## Selection of crystals that contain phosphorus by shear modulus

The target is a shear modulus of 36 GPa, with a tolerance of 4 GPa. The candidates are 8 crystals that contain phosphorus. The shear modulus comes from PET-OMat-S calculations in UPET 0.3.1, one crystal at a time.

The formation energies of the candidates come from earlier calculations. They are as follows.

| candidate | formation energy (eV/atom) |
|---|---|
| TaNb2P3 (P-6m2) | -0.97 |
| Al3AsP2 (Imm2) | -0.58 |
| CuPdP (P-62m) | -0.18 |
| ZrAsP (Pmc2_1) | -0.88 |
| Al2PN (Pmc2_1) | -0.86 |
| In3AsP2 (P4mm) | -0.02 |
| AlIn3SbAsP2 (Pmm2) | -0.23 |
| Ta2CrMoP4 (P3m1) | -0.72 |

Earlier data on crystals that contain phosphorus link the formation energy to the shear modulus. A higher formation energy there mostly means a lower shear modulus. This directs the search.

Starting with CuPdP gives 15 GPa.

The result is below the target. The next candidate should have a lower formation energy. AlIn3SbAsP2, at -0.23 eV/atom, gives 29 GPa.

Below the target. The search turns to Al3AsP2, whose formation energy is -0.58 eV/atom, a lower value. Its result is 44 GPa.

This search ends with no crystal found. It used three runs. The wanted formation energy is expected between -0.58 eV/atom and -0.23 eV/atom, based on the results and the search rule. The candidates not yet computed all fall outside that range. The best result is 29 GPa, obtained for AlIn3SbAsP2.